Search over strain along [001] under uniaxial stress for a given maximum zone-centre phonon frequency without LO shift of GeSnO4 (Cmmm)

The aim is to find the strain along [001] under uniaxial stress at which the maximum zone-centre phonon frequency without LO shift of GeSnO4 (Cmmm) reaches 782.02 cm⁻¹, to within 0.70 cm⁻¹. This is answered with PBEsol calculations in GPAW. The set of permitted settings is limited to -3, -1.5, 0, +1.5 and +3 %, and any run must use one of these.

The search begins at 0 %, where the value is 783.82 cm⁻¹. The value is too high. With only one point there is no indication of direction, so a second run follows at +3 %, giving 777.33 cm⁻¹. A straight line through the last two runs reaches the target at about +0.8 %. The nearest available setting is +1.5 %, which gives 780.45 cm⁻¹. No setting meets the tolerance. The target of 782.02 cm⁻¹ lies between the results for the neighbouring settings 0 % and +1.5 %, but neither is close enough. The nearer is +1.5 %, at 780.45 cm⁻¹. A straight line between the two results reaches the target at about +0.8 %.